The question is this. At what pressure does the volume per atom of Hf3TiO8 (I-42m) reach 10.290 Å³, within 0.030 Å³? We answer it with PBEsol calculations in VASP 6.6.1. Runs are only possible at 0, 4, 8, 12 and 16 GPa.

We start at 4 GPa. The result is 10.462 Å³. The result so far is too high. Physics gives a guide here: pressure lowers the volume per atom. Following it, we choose 8 GPa and obtain 10.285 Å³. The result falls within the tolerance. No further runs are needed.